At which pressure does the density of Al6NiCu (P-6m2) reach 4.361 g/cm³, within 0.020 g/cm³? MACE-MPA-0 calculations in MACE 0.3.16 answer this. Calculations are available only at the following settings: 0, 3, 6 and 12 GPa.

Starting at 0 GPa, the value comes out as 3.913 g/cm³. The result is too low, and because pressure raises the density, the next setting is 6 GPa. It yields 4.156 g/cm³. Drawing a straight line through the last two results puts the target near 11.1 GPa. At 12 GPa, the nearest setting, the value is 4.366 g/cm³. The target of 4.361 g/cm³ is thus met within the tolerance, and the search stops here.